This entry finds the share of As replaced by P at which the band gap of GaAlAs2 (Cm) reaches 1.08 eV, within 0.02 eV. Calculations with PBEsol in the unnamed code supply each value. Runs are possible at 0, 33.3, 50, 83.3 and 100 % only.

A first run at 50 % returns 1.35 eV. The result lies above the target. A second run at 83.3 % shows the direction and gives 1.40 eV.

The value moved away from the target. A run on the other side, at 33.3 %, gives 1.34 eV. The value moved toward the target without reaching it. A run further on, at 0 %, gives 1.09 eV. This result is close enough to 1.08 eV, and the search ends after four runs.